### Selecting among crystals that contain indium by effective electron mass

Which of the 12 crystals that contain indium has an effective electron mass of 0.270 mₑ? A result within 0.010 mₑ is accepted, and the effective electron mass is obtained for each candidate separately from PBE+D3(BJ) calculations in GPAW. Prior to these calculations, each crystal structure was relaxed with PBEsol.

Earlier calculations give the band gap of the candidates, which is tabulated below.

| candidate | structure | band gap (eV) |
|---|---|---|
| Sr6AlInN6 | P-6 | 0.491 |
| Ga2InAsP2 | Imm2 | 0.779 |
| Ga4In2AsP5 | Cm | 0.614 |
| GaInO3 | R-3 | 1.676 |
| Al2In2SbP3 | Cmm2 | 0.439 |
| GaIn3O6 | Pm | 0.947 |
| AlGaIn2SeS3 | Pm | 1.208 |
| Ga6In6SbAs2P9 | Pm | 0.393 |
| AlInO3 | R32 | 2.592 |
| Al2Ga3InP6 | P-4m2 | 1.461 |
| AlGa2In3N6 | P31m | 0.614 |
| Ga2In2SeS3 | Pm | 1.149 |

The selection is guided by earlier results for crystals that contain indium, in which a larger band gap mostly accompanies a larger effective electron mass.

The search is begun with GaIn3O6, for which 0.164 mₑ is obtained. This is too low, so a crystal with a larger band gap is taken next: GaInO3, whose band gap is 1.676 eV. It gives 0.179 mₑ. A value below the target calls for a crystal with a larger band gap. The choice falls on AlInO3 (2.592 eV), which yields 0.269 mₑ. This crystal meets the target within the tolerance, and no further candidates are examined after three runs.